The question is which biaxial strain in the (110) plane brings the mean nearest-neighbour distance of InSb (zinc blende) to 2.836 Å, within 0.002 Å. Calculations with r2SCAN in GPAW answer it. Runs are possible only at -1.6, -0.8, 0, +0.8 and +1.6 %.

Run one is at 0 %. It gives 2.830 Å.

So far the result is too low. Since stretching a crystal usually moves its atoms apart, the next setting is +1.6 %. It gave 2.842 Å.

Fitting a straight line to the last two points puts the target at about +0.80 %. The run at +0.8 %, the nearest option, gives 2.836 Å.

This matches the target within the tolerance. The search ends here.